Using r2SCAN in the unnamed code, we look for the pressure at which the volume per atom of Cu5Au5Sn2 (P2) comes to 14.870 Å³, with a tolerance of 0.050 Å³. Only the settings 0, 2.5, 5, 7.5 and 10 GPa are open to us for calculations.

We start at 7.5 GPa and obtain 15.076 Å³. The current value is too high, and pressure lowers the volume per atom. The next setting is therefore 10 GPa. It returns 14.867 Å³.

Since the value is within the tolerance, the search ends. Interpolation between the runs places the exact value of 14.870 Å³ at about 9.96 GPa.